Which of 15 films with (010) faces that contain tellurium has an ionisation energy of 4.49 eV, within 0.06 eV? The ionisation energy is determined for one candidate at a time with GPAW using PBE. Previous calculations have established the band gap for each candidate, and the table that follows gathers these results.

\begin{tabular}{lrrr}
\hline
candidate & crystal structure & film & band gap (eV) \\
\hline
Mg2CdHgTe4(010) & Cm & 9.3 Å & 1.600 \\
ZnCd2Te2S(010) & Cm & 4.4 Å & 2.338 \\
Pb5TeS4(010) & C2/m & 8.6 Å & 1.291 \\
Zn2Hg3Te4Se(010) & Cm & 6.7 Å & 1.036 \\
GaCuTeSe(010) & Cc & 8.3 Å & 1.008 \\
Zn4TeSeS2(010) & Cm & 6.1 Å & 2.056 \\
CdSn2Te2Se(010) & P2\_1/m & 4.4 Å & 0.907 \\
Na2Te(010) & Pnma & 9.6 Å & 1.656 \\
MgZnCd2Te4(010) & Cm & 9.2 Å & 1.694 \\
K2SiPbTe4(010) & C2/m & 6.3 Å & 0.165 \\
AlAgTeSe(010) & Cc & 8.8 Å & 1.594 \\
GeSnTeS(010) & Cm & 6.3 Å & 0.522 \\
MgZn2CdTe4(010) & Cm & 9.0 Å & 1.779 \\
Zn2Cd3TeSe4(010) & Cm & 8.6 Å & 1.465 \\
GeSnSb2Te5(010) & Cm & 6.2 Å & 0.716 \\
\hline
\end{tabular}

Among films with (010) faces that contain tellurium, earlier results indicate that a larger band gap mostly goes together with a higher ionisation energy, which served as a guide in selecting the next candidate.

Calculated first, K2SiPbTe4(010) has an ionisation energy of 3.52 eV. The value lies below the target, which points to a candidate whose band gap is larger. For GaCuTeSe(010), with 1.008 eV, the result is 5.00 eV. Joining the last two results by a straight line suggests a band gap near 0.718 eV. The nearest remaining candidate is GeSnSb2Te5(010), with 0.716 eV, for which the result is 4.51 eV. As this result meets the target within the tolerance, this crystal is the one being looked for, and the search was complete after three runs.